The task is to find the share of Zn replaced by Mg at which the lattice parameter c of ZnSiN2 (R-3m) reaches 14.98 Å, within 0.02 Å. We answer this with PBE calculations in Quantum ESPRESSO. The available settings are 0, 25, 50, 75 and 100 %. Nothing in between can be computed.

At 75 %, our first calculation gives 14.79 Å. We are below the target and do not yet know which way to go, so we also run at 25 %. That gives 14.99 Å. The result lies within the tolerance, which completes the search.